### Tuning the mean nearest-neighbour distance of KCl (rock salt) by share of Cl replaced by Br

For KCl (rock salt), the share of Cl replaced by Br is sought at which the mean nearest-neighbour distance comes to 3.192 Å, with a tolerance of 0.008 Å. Each run uses r2SCAN as implemented in the unnamed code. The available runs are restricted to the settings 0, 25, 50, 75 and 100 %.

The initial run is made at 75 % and gives 3.269 Å.
The result lies above the target. To establish the direction, a second calculation is carried out at 50 %, which yields 3.231 Å.
Drawing a straight line through the two most recent results gives about 24 % for the target. The run at 25 %, the nearest available setting, gives 3.191 Å.
The value is within the tolerance of the target, so the search stops here, after three runs in total.